We want the thickness of a film with (11-20) faces at which ScZnInO4 (R3m) has a mean nearest-neighbour distance of 1.9856 Å. A deviation of up to 0.0010 Å is acceptable. The calculations use PBEsol in Quantum ESPRESSO. Only the settings 3.4, 5.1, 6.8 and 8.5 Å are available for the calculations.

Start with a run at 6.8 Å. This gives 1.9711 Å.

This is too low. One run alone does not tell us which way to go, so we try 8.5 Å. It gives 1.9855 Å. This is within the tolerance. The search ends here.